### ScN (rock salt): lattice parameter a as controlled by pressure

The aim is to find the pressure at which ScN (rock salt) has a lattice parameter a of 4.407 Å (tolerance 0.002 Å). Calculations were run with LDA in ABINIT. The available settings are limited to 0, 1.5, 3 and 6 GPa.

Starting at 0 GPa, the value obtained is 4.427 Å. The current value is too high, and pressure usually shortens the lattice parameters. The search therefore continued with 3 GPa, which produced 4.408 Å. As this is close enough to the target of 4.407 Å, no further runs were needed.